Which of 9 crystals that contain scandium has a band gap of 0.76 eV, within 0.10 eV? The band gap is calculated with PBE in VASP 6.6.1, one candidate at a time.

Each candidate has a mean nearest-neighbour distance from earlier calculations. These are listed below.

| candidate | structure | mean nearest-neighbour distance (Å) |
|---|---|---|
| ScAlIn2N4 | I-42m | 2.013 |
| Sc2C | CdI2 type | 2.281 |
| Sc3CuTeSeS3 | P-6 | 2.397 |
| Sc2HfPbO6 | P4/mmm | 2.147 |
| ScAl2InO6 | P-3m1 | 1.942 |
| ScNbO4 | P2_1 | 2.012 |
| ScTaN2O | Cmmm | 1.959 |
| Li2ScTaIr4 | R-3m | 2.643 |
| ScAl4GaIn2N8 | Cm | 1.948 |

Earlier results for crystals that contain scandium show that those with a larger mean nearest-neighbour distance mostly have a smaller band gap. This guides the choice of candidates. The search starts with Sc2C, which gives 0.00 eV. Below target, so the next candidate is ScAlIn2N4, with a smaller mean nearest-neighbour distance of 2.013 Å. It gives 1.55 eV. A straight line through the last two results puts the target at a mean nearest-neighbour distance of about 2.150 Å. Of the remaining candidates, Sc2HfPbO6 comes nearest (2.147 Å) and gives 0.81 eV. This crystal is the one sought, and the search stops after three runs.